# Locating the biaxial strain in the (001) plane that yields a desired minimum direct gap for CsPbI3 (P4/mbm)

The aim is a minimum direct gap of 2.193 eV (tolerance 0.020 eV) for CsPbI3 (P4/mbm), to be reached by varying the biaxial strain in the (001) plane. Calculations use B3LYP in VASP. All structures had been relaxed with PBEsol prior to these calculations. Calculations are available only at -4.5, -3, -1.5 and 0 %.

At -4.5 %, the initial calculation yields 2.029 eV.
The first run used a setting at one end of the available range and gave a value below the target, so only settings on one side remain. The next run, at -1.5 %, gives 2.341 eV.
The last two results, joined by a straight line, meet the target at roughly -2.9 %. At -3 %, the nearest setting, the calculation yields 2.199 eV.
This value falls inside the tolerance, which concludes the search.